A screen of crystals of space group I-42m for a chosen mean nearest-neighbour distance

The task was to find a crystal with a mean nearest-neighbour distance of 2.31 Å, within 0.03 Å, among 8 crystals of space group I-42m. Calculations used PBEsol in Quantum ESPRESSO, one crystal after another. For each candidate, the mean atomic mass was known in advance. The table gives it.

| candidate | mean atomic mass (u) |
|---|---|
| Rb3VO8 | 36.3 |
| Sc2GaInCd2C4 | 54.7 |
| Cu3SbSe4 | 78.5 |
| Cu2ZnSnSe4 | 78.4 |
| AlGaIn2Sb4 | 101.7 |
| K3TaO8 | 35.5 |
| La4FeCo3Si4 | 75.1 |
| LaYGa2O6 | 46.3 |

The choice followed earlier results for crystals of space group I-42m. In these, the mean nearest-neighbour distance was mostly larger where the mean atomic mass was higher.

AlGaIn2Sb4 was calculated first. The mean nearest-neighbour distance was 2.70 Å.

That was too high. So a crystal with a lower mean atomic mass came next: La4FeCo3Si4, with 75.1 u. It gave 2.54 Å.

A linear estimate placed the target at a mean atomic mass of about 36.9 u. Among the remaining crystals, Rb3VO8 was closest at 36.3 u. It came out at 1.82 Å.

The value fell short, so we moved to a higher mean atomic mass. Sc2GaInCd2C4, at 54.7 u, gave 2.31 Å.

This crystal met the target of 2.31 Å. The search ended.